Among 10 crystals of space group R3m that contain sulfur, one with a transverse speed of sound of 2.7 km/s within 0.1 km/s is sought. Candidates are calculated one after the other with MACE-MPA-0 using MACE 0.3.16.

The following table lists the known mean atomic mass of each candidate.

```
candidate	mean atomic mass (u)
Mg4Te2SeS	58
Zn5SeS4	53
Ge4TeS3	64
Hg4Te2SeS	146
Al8C4S3O	24
AlAgSeS	61
Mn2Hg2SeS3	86
Mg4CdS5	37
Cd4Te2SeS	102
Zn4Te2SeS	78
```

Earlier results for crystals of space group R3m that contain sulfur show that those with a higher mean atomic mass mostly have a lower transverse speed of sound. This tendency guides the choice of candidates here.

The calculation for Cd4Te2SeS, taken first, gives 1.6 km/s.

Since the result falls short of the target, the next candidate is chosen with a lower mean atomic mass. This is Ge4TeS3, with a mean atomic mass of 64 u, and its calculation yields 1.4 km/s.

This departs from the rule of thumb: the result for Ge4TeS3 lies further from the target, so factors other than the mean atomic mass must also play a part. Since the result falls short of the target, the next candidate is chosen with a lower mean atomic mass. This is Al8C4S3O, with a mean atomic mass of 24 u, and its calculation yields 4.4 km/s.

Linear estimation from the two latest results indicates a mean atomic mass of about 47 u. Of those remaining, Zn5SeS4 (53 u) is the nearest, and it gives 2.7 km/s.

This crystal is therefore the one that was sought, and the search ends after four runs.